Matching a required volume per atom within crystals of three elements

This entry searches 9 crystals of three elements for a volume per atom of 11.2 Å³ within 0.6 Å³, calculating one candidate at a time by PET-OMat-S in UPET 0.3.1.

The table below gives the known mean atomic mass of all candidates.

| candidate | structure | mean atomic mass (u) |
|---|---|---|
| GaAgTe2 | R-3m | 108.2 |
| Al8Pt5Ru3 | Pm-3m | 93.4 |
| GaInN2 | Cm | 53.1 |
| MgHg2S3 | P3m1 | 86.9 |
| TaGaO4 | C2/m | 52.4 |
| TaCrO4 | Cmmm | 49.5 |
| AlIn5Sb6 | P3m1 | 111.0 |
| NbVC2 | R-3m | 42.0 |
| Al5NiRh2 | Pmm2 | 49.9 |

I choose candidates with the help of earlier results for crystals of three elements: in these, the mean atomic mass and the volume per atom mostly rise together, so a higher mean atomic mass points to a larger volume per atom.

1. I start with TaGaO4 and obtain 12.9 Å³.
2. The value exceeds the target. Next comes TaCrO4, with a lower mean atomic mass of 49.5 u, and it gives 11.3 Å³.

With this result the crystal matches the target, and I stop.